Using TPSS in VASP 6.6.1, candidates from 12 crystals that contain gallium are calculated one after another until one has a band gap of 0.754 eV, within 0.070 eV. Structural relaxation used a different method, r2SCAN. Each candidate's mean atomic mass is known beforehand, as listed below.

```
candidate     structure  mean atomic mass (u)
AlGaCdSe4           I-4                 75.00
AlGaCdTe2S2          C2                 75.49
Ga2AsP              R3m                 61.34
ZnGa2SnN4         I-42m                 47.45
Ga5InSb5As           Cm                 95.60
Hf2Ga            I4/mcm                142.23
Al2Ga2SbAs2P       Aem2                 62.00
AlGa2Sb3         C222_1                 88.62
AlGa4InAs5P          Cm                 68.86
Ga4Sb3As             Cm                 89.89
ZnGa2GeN4         I-42m                 41.69
YGaO3          P6_3/mmc                 41.33
```

Earlier results for crystals that contain gallium show that those with a higher mean atomic mass mostly have a smaller band gap. This guides the choice here.

First: Hf2Ga, with a band gap of 0.000 eV.

The result falls short, so the search moves to a lower mean atomic mass: Ga5InSb5As (95.60 u) yields 0.000 eV.

That is too low, so a crystal with a lower mean atomic mass is next: AlGa4InAs5P, at 68.86 u. It gives 0.700 eV.

This crystal is the one looked for, found after three runs.